Here is the question. At which share of Si replaced by Sn does the volume per atom of Si2GeN4 (I-42d) reach 10.1 Å³, within 0.1 Å³? We answer it with PBEsol calculations in VASP. Nothing between the listed points is computed. The available settings are 0, 25, 50, 75 and 100 %.

Start with 100 %. The value comes out at 12.8 Å³.

With the extreme setting yielding an excessive value in the first run, the remaining candidates all lie on a single side. The subsequent calculation at 50 % returns 11.8 Å³.

We moved toward the target but stopped short. The next run is at 25 %, further on. That gives 11.0 Å³.

The trend is right. We just need more of it, so we run at 0 %. That gives 10.1 Å³.

That meets the target. At 0 % the value is 10.1 Å³. It took four runs.